Matching a target density among crystals of space group P2/m that contain sulfur

Question: which of 14 crystals of space group P2/m that contain sulfur reaches a density of 3.04 g/cm³, within 0.10 g/cm³? Candidates are taken one by one and calculated with r2SCAN+rVV10 in VASP 6.6.1.

Below, the candidates are listed with their known mean atomic masses.

```
candidate  mean atomic mass (u)
HfPtS4                    83.64
TiPtS4                    61.86
HfTiS4                    59.10
ZrHfS4                    66.33
Al2Si2TeS                 44.97
MoSnS4                    57.15
ZrHfTe2S2                 98.17
HfSnS4                    70.91
TaPtTe2S2                115.89
GeSnSe2S2                 68.90
ZrSnS4                    56.36
Zr2HfSnS8                 61.34
HfPtSe2S2                 99.27
TiSnS4                    49.14
```

Among crystals of space group P2/m that contain sulfur, a higher mean atomic mass has mostly gone with a higher density in earlier results. The search uses this to pick candidates.

The search begins with ZrSnS4, whose density is 4.05 g/cm³. The result is too high. We move to a crystal with a lower mean atomic mass, Al2Si2TeS (44.97 u), which gives 3.06 g/cm³. This crystal is the one that was looked for, so the search stops here.